## Tuning the density of La2TeS2 (I4/mmm) by pressure

The question here is which pressure gives La2TeS2 (I4/mmm) a density of 5.659 g/cm³, within 0.030 g/cm³. We calculate the density with PBE+D3, using SIESTA. Only the settings 0, 2, 4 and 6 GPa are open to us for calculations.

The first run, at 0 GPa, gives 5.195 g/cm³.
The current value is too low, and pressure raises the density. The next setting is therefore 4 GPa. It returns 5.651 g/cm³.
Since the value is within the tolerance, the search ends.